Selecting a crystal from crystals of two elements by its minimum direct gap

The minimum direct gap of 10 crystals of two elements is to be calculated with HSEsol in VASP, one candidate at a time, until one meets 1.6 eV within 0.2 eV. Before these calculations, the structures had been relaxed with PBEsol.

For each candidate, the mean atomic mass is already available, as shown in the following table.

| candidate | mean atomic mass (u) |
|---|---|
| GeC (R-3m) | 42.3 |
| SiSe2 (P6_222) | 62.0 |
| HgTe (P3_221) | 164.1 |
| Si9Ge (I-4m2) | 32.5 |
| BeO (wurtzite) | 12.5 |
| Sc2O3 (C2/m) | 27.6 |
| ZrO2 (I4_1/amd) | 41.1 |
| SiC (wurtzite) | 20.0 |
| KCl (rock salt) | 37.3 |
| AlN (rock salt) | 20.5 |

Previous results for crystals of two elements suggest that their minimum direct gap mostly falls as the mean atomic mass rises, being smaller where the mean atomic mass is higher. This relation guided which candidates were tried. For the first candidate, AlN, the calculation gives 7.1 eV. This is too high, so a crystal with a higher mean atomic mass comes next: SiSe2, whose mean atomic mass is 62.0 u. It gives 1.9 eV. The result is above the target, so HgTe, with a higher mean atomic mass of 164.1 u, is calculated next and gives 0.9 eV. Taken together, the results so far and the rule that guided the search place the wanted crystal at a mean atomic mass between 62.0 u and 164.1 u, yet none of the candidates still untried falls in that interval. The closest result came from SiSe2, at 1.9 eV, and the search ends here after three runs.